### TiGa5Cu2 (I4/mmm): in-plane stress controlled by biaxial strain in the (001) plane

At what biaxial strain in the (001) plane does TiGa5Cu2 (I4/mmm) have an in-plane stress of 1.13 GPa, within 0.10 GPa? Calculations with PET-OMAD-S in UPET answer this. Calculations are available only at the following settings: -1, -0.5, +0.5 and +1 %.

Starting at +0.5 % yields 0.56 GPa. At this point the value is too low. From physics, more stretching needs more tensile stress, so +1 % comes next, with a result of 1.08 GPa. The search is complete after two runs, since the result lies within the tolerance.